This part of the report searches for the pressure that gives Si8SnC (R3m) a lattice parameter c of 47.96 Å, within 0.04 Å, based on calculations with MACE-MPA-0 in MACE 0.3.16. Only the settings 0, 3, 6 and 9 GPa were available for the runs.

The first run, at 0 GPa, gives 48.36 Å. It is known that pressure usually shortens the lattice parameters. As the current value was too high, this pointed towards 3 GPa, and that run returned 47.94 Å.

This value is sufficiently close to the target, and so no further runs were needed. From interpolation between the runs, the setting that gives exactly 47.96 Å is about 2.86 GPa.